For ZnSnB4 (Pmmm), I searched for the pressure that brings the lattice parameter b to 3.776 Å ± 0.010 Å. All runs used PBEsol in VASP 6.6.1. I can only run calculations at the following settings: 0, 4, 8 and 16 GPa.

At 4 GPa, the first result was 3.715 Å.

The value so far is too low. Since pressure usually shortens the lattice parameters, I moved to 0 GPa, which gave 3.781 Å.

The result lies within the tolerance of the target, so no further runs are needed.